**Setting the mean nearest-neighbour distance of Na2GaCoO4 (P-3m1) by varying the pressure**

This part of the report searches for the pressure that gives Na2GaCoO4 (P-3m1) a mean nearest-neighbour distance of 2.0432 Å, within 0.0040 Å, based on calculations with MACE-MPA-0 in MACE 0.3.16. Only the settings 0, 5, 10, 15 and 20 GPa were available for the runs.

Starting at 0 GPa, the calculation returns 2.1094 Å. Physics gives a clear hint here: pressure usually brings the atoms closer together. With the value too high, the next setting to try was 5 GPa, and it produced 2.0806 Å. The last two runs give a straight line that meets the target at roughly 11.5 GPa, and the run at the closest available setting, 10 GPa, gives 2.0579 Å. Drawing a straight line through the last two results, the target would be reached at about 13.2 GPa. The closest setting available is 15 GPa, and it gives 2.0408 Å. That is within the tolerance, so this run concluded the search.